The aim here is to find the share of Ge replaced by Ti that gives GeO2 (P3_221) a formation energy of -2.54 eV/atom within 0.08 eV/atom. All calculations were done with PBE in CP2K. Only 0, 33.3, 66.7 and 100 % can be used as settings.

The first run, at 100 %, gives -3.00 eV/atom.

The value from the first run, taken at an end of the range, was too low. The settings left to try all lie on the same side of it. Of these, 66.7 % is next, with a result of -2.49 eV/atom. The value is within the tolerance, so the search was complete after two runs.